Screening crystals of space group Amm2 by formation energy

Here is the search for a formation energy of -0.469 eV/atom, within 0.060 eV/atom, among 9 crystals of space group Amm2. The formation energy was calculated for one candidate at a time, with PBE in VASP 6.6.1. The candidates' mean nearest-neighbour distances, from calculations done earlier, are set out in this table:

| candidate | mean nearest-neighbour distance (Å) |
|---|---|
| Zr5HfTi4Si6 | 2.7000 |
| NiPd5Si2Ge | 2.4298 |
| In3TlAs3P | 2.6523 |
| KHf2AlS5O | 2.3069 |
| CaZn3Se4 | 2.5173 |
| Cs3RbPd2Bi2As2 | 3.0176 |
| Mn3Au3Sn2 | 2.8244 |
| TaNbTl6O8 | 2.2142 |
| Cs2Y2Cd2TeSe5 | 2.8948 |

Past results for crystals of space group Amm2 show the mean nearest-neighbour distance and formation energy rising together for the most part, with a larger mean nearest-neighbour distance generally meaning a higher formation energy. That shaped the order of the search.

I started with TaNbTl6O8, which came out at -1.581 eV/atom.

That is too low, so the next candidate had a larger mean nearest-neighbour distance: Zr5HfTi4Si6, at 2.7000 Å. It gave -0.852 eV/atom.

Drawing a straight line through the two latest results gives about 2.9552 Å for the mean nearest-neighbour distance. Cs2Y2Cd2TeSe5, at 2.8948 Å, is the nearest of the remaining crystals, and its result was -1.324 eV/atom.

The value for Cs2Y2Cd2TeSe5 moved away from the target rather than towards it, a sign that the mean nearest-neighbour distance alone doesn't decide things. Since the result is below the target, I picked Cs3RbPd2Bi2As2, whose mean nearest-neighbour distance is larger, at 3.0176 Å. It came out at -0.448 eV/atom.

So this is the crystal in question, and the search ended after four runs.